For Fe8Co7Ni (P4/mmm), the volume per atom depends on the pressure. Runs with MACE-MPA-0 in MACE 0.3.16 find the pressure that gives 11.34 Å³, within 0.02 Å³. Runs are possible only at 0, 3, 6 and 9 GPa.

The search starts at 3 GPa. The result is 11.51 Å³.
Result so far: too high. From physics, pressure lowers the volume per atom. The search therefore continues with 9 GPa, which gives 11.20 Å³.
A linear estimate from the last two runs gives about 6.3 GPa. The run is made at 6 GPa, the nearest setting. Result: 11.35 Å³.
This matches 11.34 Å³ within the tolerance. The search stops after three runs.